**Finding the pressure that gives ScS (rock salt) a wanted volume per atom**

The aim is to find the pressure at which ScS (rock salt) has a volume per atom of 16.3 Å³, to within 0.1 Å³. Runs are made with PET-OMAD-S in UPET 0.3.1. Possible runs are restricted to the settings 0, 2.5, 5 and 7.5 GPa.

At 0 GPa the result is 17.0 Å³.

So far the result is too high. From physics we know that pressure lowers the volume per atom. Following that, the next run is at 2.5 GPa, which gives 16.6 Å³.

From the last two results, a straight line meets the target at roughly 4.4 GPa. The run at 5 GPa, the closest available, gives 16.3 Å³.

That is close enough to the target 16.3 Å³, and the search ends after three runs.